This section describes a search over 8 crystals that contain lead. The target is an effective hole mass of 0.53 mₑ, with a tolerance of 0.01 mₑ, and each effective hole mass is computed with TASK in GPAW, one candidate at a time. We took the structures as relaxed with PBE and did not relax them again. For each candidate, the band gap from earlier calculations is listed here.

<table>
<tr><th>candidate</th><th>band gap (eV)</th></tr>
<tr><td>SiPbC2 (P3m1)</td><td>0.51</td></tr>
<tr><td>ZnPbTeSe (R3m)</td><td>1.66</td></tr>
<tr><td>HfTiPb2O6 (Fm-3m)</td><td>3.31</td></tr>
<tr><td>Cd5Pb3Te8 (Cm)</td><td>1.86</td></tr>
<tr><td>Si3PbC4 (P3m1)</td><td>1.08</td></tr>
<tr><td>PbTiO3 (cubic perovskite)</td><td>2.38</td></tr>
<tr><td>ZrHfPb2O6 (P4mm)</td><td>3.59</td></tr>
<tr><td>CaHgPbSe3 (P-6)</td><td>0.81</td></tr>
</table>

For crystals that contain lead, earlier calculations show that the effective hole mass is mostly larger where the band gap is larger. We made use of this trend when choosing candidates. The first candidate is ZnPbTeSe, and its effective hole mass comes out as 0.49 mₑ. The last result falls short, so we go to PbTiO3, where the band gap is larger (2.38 eV). The calculation gives 0.50 mₑ. Since the value is too low, the next choice is HfTiPb2O6, with a larger band gap of 3.31 eV. Its result is 0.54 mₑ. This crystal therefore meets the requirement, which completes the search after three runs.